The task is to find the share of Se replaced by S at which the bulk modulus of Zn2TeSe (P3m1) reaches 89 GPa, within 1 GPa. We answer it with Stillinger-Weber calculations in LAMMPS. Here the available settings are 0, 33.3, 66.7 and 100 %, and results exist for no others.

A first calculation at 100 % yields 95 GPa. We started at one end of the available settings, and the value there is too high. Only the settings on the opposite side can help, so the next run uses 66.7 % and yields 90 GPa. Since this lies within the tolerance of the target value, we stop here, having made two runs in total.